## Finding the uniaxial strain along x at which ZnGeP2 (chalcopyrite) reaches a target band gap

For ZnGeP2 (chalcopyrite), the uniaxial strain along x is sought at which the band gap equals 1.04 eV to within 0.01 eV. The runs use PBEsol in the unnamed plane-wave code. Calculations can be done at -3, -1.5, -0.75 and 0 % and at no other setting.

At -1.5 %, the first run gives 1.00 eV.

The value is too low. Since a single run does not show the direction, a second one follows at -0.75 % and gives 1.04 eV.

With this value the target of 1.04 eV is met, and no further run is needed.